To find which of 11 crystals that contain aluminium has a band gap of 3.7 eV within 0.1 eV, calculations with PBEsol in FLEUR were carried out candidate by candidate.

Known values of mean atomic mass for the candidates are given in the table.

```
candidate  structure  mean atomic mass (u)
GaAl3N4           Pm                    26
AlSb              Cm                    74
YAlN2           P3m1                    36
Al4CuAg         Cmmm                    47
TiAlCu6         Pmm2                    57
Al5GaN6         P31m                    24
TiTaAl3Co       Amm2                    61
LuAl2BiO6      Fm-3m                    53
Sc3Al2N5        Immm                    26
AlGePbH         P3m1                    77
Al4As3P        I-42m                    45
```

For crystals that contain aluminium, earlier results indicate that the band gap is mostly smaller where the mean atomic mass is higher. This was taken into account when the candidates were chosen.

For AlGePbH, the first candidate, the calculation gave 0.0 eV.

This result is too low, so a candidate with a lower mean atomic mass was taken next: GaAl3N4, with a mean atomic mass of 26 u. It gave 3.4 eV.

Too low a result led to the choice of a crystal with a lower mean atomic mass, namely Al5GaN6 (24 u), which yielded 3.7 eV.

With this, the sought crystal was found after three runs in total.